We calculate the band gap of 11 crystals of space group I-4 one after another, with PBEsol in SIESTA 5.4.2, until one lands within 0.1 eV of 2.9 eV. The crystal structures come from an earlier relaxation with LDA.

The following list shows the mean atomic mass, known for all candidates.

```
candidate   mean atomic mass (u)
SrHfTiPbO6                    62
SrZrTiPbO6                    53
Pd3Sb                        110
SrCaZrTiO6                    36
Pd3As                         99
Al2GaInN4                     37
Hf2SiGeO8                     49
SiGeSn2O8                     39
SrTiNbPbO6                    53
Pd3P                          88
SrTiSnPbO6                    56
```

The choice follows a trend seen in earlier results for crystals of space group I-4. Those with a higher mean atomic mass mostly have a smaller band gap.

The first calculation treats Pd3P and yields 0.0 eV. Since the value is too low, we choose SiGeSn2O8, whose mean atomic mass is lower at 39 u. Its result is 1.8 eV. The result falls short of the target. We move to a lower mean atomic mass and pick SrCaZrTiO6 (36 u), which gives 2.9 eV. This crystal is the one the search looks for, and the search ends after three runs.